Finding the strain along [010] under uniaxial stress that gives LiZnSb (P6_3mc) a set density

Task: find the strain along [010] under uniaxial stress at which LiZnSb (P6_3mc) has a density of 5.533 g/cm³ ± 0.006 g/cm³, using LDA in SIESTA 5.4.2. You can run the calculation at -2.4, -1.2, 0, +1.2 and +2.4 %, but at no other setting.

The first run, at -2.4 %, gives 5.596 g/cm³. The current result is too high. Because stretching a crystal usually lowers its density, the step goes to 0 %. It gives 5.537 g/cm³. That meets the target 5.533 g/cm³ within the tolerance. Search complete after two runs.